**Status of the search among crystals that contain zirconium for a wanted volume per atom**

The question is which of 13 crystals that contain zirconium has a volume per atom of 15.8 Å³, within 0.4 Å³. I answer it by calculating the candidates one after another with r2SCAN in VASP.

The mean atomic mass of each candidate is already known and is listed below.

```
candidate            mean atomic mass (u)
Zr10AlGaSb6 (P-31m)                    97
ZrSi3Ge2C2 (Pm)                        43
ZrTa3C4 (Cmmm)                         85
ZrHfGe2O8 (Amm2)                       45
ZrHfN (Pm)                             95
NaZr2BiO6 (P4mm)                       51
ZrS2 (Fd-3m)                           52
Zr3Hf3SN6O2 (Cm)                       64
ZrNbN2 (P4/nmm)                        53
ZrCrN2 (P-6)                           43
ZrTi2NbN4 (P4/mmm)                     42
ZrHfSiSnO8 (I-4m2)                     45
ZrHf2Al (Pmm2)                        119
```

I used a trend from earlier results for crystals that contain zirconium. Those with a higher mean atomic mass mostly also have a larger volume per atom.

The first calculation, for Zr3Hf3SN6O2, gives 12.7 Å³. Since the result is too low, I moved to ZrTa3C4, whose mean atomic mass is higher at 85 u. The result is 11.6 Å³. The rule of thumb failed for ZrTa3C4, whose result moved away from the target. The mean atomic mass alone does not settle it, so the search continues. Since the result is too low, I moved to ZrHf2Al, whose mean atomic mass is higher at 119 u. The result is 20.9 Å³. Drawing a straight line through the two latest results suggests a mean atomic mass of roughly 100 u. The closest remaining crystal is Zr10AlGaSb6, at 97 u, which yields 21.2 Å³. The result for Zr10AlGaSb6 moved away from the target, against the rule of thumb, so the mean atomic mass is not all that counts. I continue the search. Since the result is too high, I moved to ZrHfN, whose mean atomic mass is lower at 95 u. The result is 15.7 Å³. This crystal meets the target of 15.8 Å³, and I stopped the search here.